Exercise: search 10 films with (110) faces that contain platinum for a work function of 4.860 eV. The tolerance is 0.030 eV. We calculate one candidate at a time with PBEsol in VASP. For each candidate, the mean nearest-neighbour distance is known from earlier work. We list them here.

| candidate | crystal structure | film | mean nearest-neighbour distance (Å) |
|---|---|---|---|
| Ni2CuPt(110) | – | 8 Å, Cu at the surface | 2.4711 |
| AlPt(110) | CsCl type | 13.0 Å | 2.5992 |
| HgPtSn(110) | half-Heusler | 4.5 Å | 2.7250 |
| Ga2NiPt(110) | P4/mmm | 6.4 Å | 2.5149 |
| PtIr4(110) | I4/m | 4.3 Å | 2.5881 |
| CePt(110) | Cmcm | 7.2 Å | 2.8189 |
| NiPt(110) | – | 8 Å, Pt at the surface | 2.5562 |
| Al3CoPtIr(110) | P4mm | 4.1 Å | 2.4426 |
| Al5Ni7Pt2(110) | – | 14 Å, Pt at the surface | 2.4330 |
| NiPtSiGe(110) | – | 7 Å, Ge at the surface | 2.3662 |

For films with (110) faces that contain platinum, earlier results link the mean nearest-neighbour distance to the work function. A larger mean nearest-neighbour distance mostly comes with a smaller work function. The search follows this trend.

First we take CePt(110). Its work function is 2.394 eV. Too low. Next comes Al5Ni7Pt2(110), with a smaller mean nearest-neighbour distance of 2.4330 Å. It yields 5.287 eV. A straight line through the last two results puts the target at a mean nearest-neighbour distance of about 2.4900 Å. Of the remaining crystals, Ni2CuPt(110) comes nearest, with 2.4711 Å. It gives 4.797 eV. The linear estimate gives a mean nearest-neighbour distance of 2.4662 Å. The best match left is Al3CoPtIr(110), at 2.4426 Å. The calculation gives 4.872 eV. That is close enough to 4.860 eV. This crystal is our answer.